Out of 10 crystals of space group P4/nmm, I want one whose Debye temperature comes to 130 K within 20 K. The calculations use PET-OMat-S in UPET, and I do them for one candidate at a time.

The table below lists the mean nearest-neighbour distance of each candidate from earlier calculations.

| candidate | mean nearest-neighbour distance (Å) |
|---|---|
| NaEuInHg | 3.310 |
| ZrSiS | 2.616 |
| NaGdInHg | 3.216 |
| NiPd | 2.526 |
| YMnGa | 2.710 |
| LaAuSb2 | 3.060 |
| MnZnGe | 2.528 |
| PtW | 2.739 |
| CoPt | 2.551 |
| MgZnO2 | 2.130 |

Earlier results for crystals of space group P4/nmm show that those with a larger mean nearest-neighbour distance mostly have a lower Debye temperature. This relation guides the choice among the candidates. The first calculation, for NiPd, gives a Debye temperature of 352 K. Since the result is above the target, I picked a crystal with a larger mean nearest-neighbour distance: LaAuSb2, at 3.060 Å. It gives 198 K. From the last two runs, a straight line reaches the target at a mean nearest-neighbour distance of about 3.296 Å. I took NaEuInHg (3.310 Å), the nearest one left, and got 142 K. The result meets the target value 130 K, so this is the crystal I was looking for.